We are given 11 crystals of space group P-6m2 and need one with a minimum direct gap of 0.63 eV, to within 0.05 eV. Candidates are calculated one by one using LDA in ABINIT 10.8.3. Structural relaxation was not part of these runs: it had been done before with rev-vdW-DF2. Already available for each candidate is its mean atomic mass, as listed here.

```
candidate	mean atomic mass (u)
B2PN	16.65
WMoTe4	131.70
Ga2PCl	51.47
WMoSe4	99.28
GeSiC2	31.18
WMo3S8	60.68
Ge3SnBr8	81.32
WMo3O8	49.97
WMoS4	68.01
Ge3SnI8	112.65
BAs	42.87
```

Since earlier results for crystals of space group P-6m2 show that a higher mean atomic mass mostly comes with a larger minimum direct gap, the mean atomic mass serves as a guide. A first calculation on Ge3SnBr8 returns 2.18 eV. To bring the result down, the search picks a crystal with a lower mean atomic mass: GeSiC2 (31.18 u). It gives 0.61 eV. Here we have found the crystal in question, and no further run is needed.